### Finding the pressure at which Ba2TaBiO6 (R-3) reaches a given maximum zone-centre phonon frequency without LO shift

We wish to determine the pressure for which Ba2TaBiO6 (R-3) has a maximum zone-centre phonon frequency without LO shift of 805.42 cm⁻¹, allowing a tolerance of 5.00 cm⁻¹. Each trial is a calculation with r2SCAN, carried out in the unnamed plane-wave code. Runs may be carried out at 0, 5, 10, 15 and 20 GPa, and at no other settings.

A first calculation at 0 GPa gives a value of 775.24 cm⁻¹.

The first run was placed at one end of the range of settings, and its result came out too low. Only settings on one side are left to try, so the search moves to 5 GPa, which gives 805.01 cm⁻¹. This agrees with the target within the tolerance, and the search concludes.